### Required pressure for a target mean nearest-neighbour distance in Sc2AlInN4 (Pmmm)

This memo tracks a search on Sc2AlInN4 (Pmmm). The pressure is varied until the mean nearest-neighbour distance is 2.1271 Å within 0.0030 Å. All runs use PET-MAD-S 1.6 in UPET. The calculations cover 0, 5, 10, 15 and 20 GPa. No other settings are available.

At 0 GPa, the first calculation gives 2.1575 Å. The value so far is too high. Since pressure usually brings the atoms closer together, the next setting is 5 GPa. It gives 2.1410 Å. A straight line through the last two runs reaches the target at about 9.2 GPa. The nearest available setting is 10 GPa. It gives 2.1263 Å. The result is close enough to 2.1271 Å. The search ends here, after three runs.

Table of all runs, in the order performed:

```
pressure (GPa)  mean nearest-neighbour distance (Å)
0                                            2.1575
5                                            2.1410
10                                           2.1263
```